**A search over the pressure for a chosen mean nearest-neighbour distance of BaSrTi2O6 (P4/mmm)**

We determine, through calculations with rev-vdW-DF2 in VASP 6.6.1, the pressure at which the mean nearest-neighbour distance of BaSrTi2O6 (P4/mmm) equals 2.1323 Å within 0.0010 Å. Only the settings 0, 1.5, 3 and 6 GPa were available for the calculations, and any answer must be drawn from them.

At 0 GPa, the initial run gives 2.1443 Å. The value so far was too high. Because pressure usually brings the atoms closer together, the next run used 1.5 GPa, which gave 2.1383 Å. Drawing a straight line through the last two results places the target near 3.0 GPa. The run at 3 GPa, the nearest possible setting, gives 2.1325 Å. The result falls within the tolerance, which ends the search after three runs.